Calculations with PBEsol in the unnamed code are used to search 11 crystals that contain gallium for one whose mean nearest-neighbour distance comes to 2.60 Å, allowing a deviation of 0.03 Å, with one candidate calculated at a time.

The table below lists the candidates together with their mean atomic mass, which is already known.

| candidate | structure | mean atomic mass (u) |
|---|---|---|
| GaP | wurtzite | 50.3 |
| TiGa2 | P6/mmm | 62.4 |
| AlGaIn2As2N2 | Fmm2 | 63.0 |
| Al2Ga6In4Sb9As3 | Cm | 93.8 |
| Mg2GaAgS4 | I-42m | 44.3 |
| Sr3TaGa3Si2O14 | P321 | 40.6 |
| AlGa2N3 | P3m1 | 34.7 |
| GaInN2 | P4/mmm | 53.1 |
| Al5GaP3N3 | P3m1 | 28.3 |
| Ga2InB3As2P4 | P1 | 46.7 |
| Gd2AlGaO6 | Cm | 50.7 |

Earlier results for crystals that contain gallium show that those with a higher mean atomic mass mostly have a larger mean nearest-neighbour distance, and this trend guides the choice of candidates.

The first crystal calculated is AlGa2N3, which gives 1.92 Å. Because the value is below the target, Al2Ga6In4Sb9As3 is tried next, since its mean atomic mass of 93.8 u is higher. It returns 2.60 Å. This crystal thus meets the target of 2.60 Å, which concludes the search.